For HgS (zinc blende), the aim is to find the share of Hg replaced by Pb at which the volume per atom becomes 31.10 Å³, within 0.50 Å³. This was done with MS-B86bl, using VASP. Keep in mind that we can run it at 0, 25, 50, 75 and 100 %, and at no other setting.

The first run, at 25 %, gave 28.86 Å³.

This is below the target, but a single run doesn't show which way to move. A second run at 0 % gave 26.59 Å³.

A linear estimate from the last two runs gives about 50 %. The next run was therefore at 50 %, the nearest available setting, with a result of 31.33 Å³.

That meets the target within the tolerance, so there was no need to go further. In all, the search used three runs.